This section looks for a band gap of 2.61 eV, within 0.08 eV, among 9 crystals of space group P-4m2 that contain tellurium. We compute the band gap of each candidate separately, with HSE06 in VASP. The crystal structures had been relaxed with r2SCAN before these calculations.

For all candidates, the mean atomic mass is known in advance. It is given below.

\begin{tabular}{lr}
\hline
candidate & mean atomic mass (u) \\
\hline
MgHgTe2 & 120 \\
GaAgTe2 & 108 \\
ZnBeTe2 & 82 \\
MgCdTe2 & 98 \\
Zn4Te3Se & 90 \\
HgZnTe2 & 130 \\
AgBi3As2Te2 & 142 \\
MgZnTe2 & 86 \\
Be2TeSe & 56 \\
\hline
\end{tabular}

In earlier results for crystals of space group P-4m2 that contain tellurium, the mean atomic mass and the band gap mostly move in opposite directions. A higher mean atomic mass thus points to a smaller band gap. This guides the choice.

We start with GaAgTe2. The calculated band gap is 0.51 eV. Since the result is too low, Be2TeSe comes next. Its mean atomic mass of 56 u is lower. The calculation gives 2.65 eV. The crystal matches the target within the tolerance. The search ends.